Using PBE+D3(BJ) in VASP, we look for the biaxial strain in the (001) plane that brings the mean nearest-neighbour distance of NiPdTe4 (P2/m) to 2.611 Å, within 0.001 Å. You may choose only among -3, -1.5, 0, +1.5 and +3 %, since no other settings can be run.

The first run, at -3 %, gives 2.592 Å. At this point the value is too low. It is known that stretching a crystal usually moves its atoms apart, so the search moves to 0 %. The result there is 2.605 Å. From the last two runs, a linear estimate gives about +1.4 %. The run at +1.5 %, the nearest setting available, yields 2.611 Å. This meets the tolerance, and the search finishes.

The runs discussed above are gathered in the following table, listed in the order they were carried out.

| strain (%) | mean nearest-neighbour distance (Å) |
|---|---|
| -3 | 2.592 |
| 0 | 2.605 |
| 1.5 | 2.611 |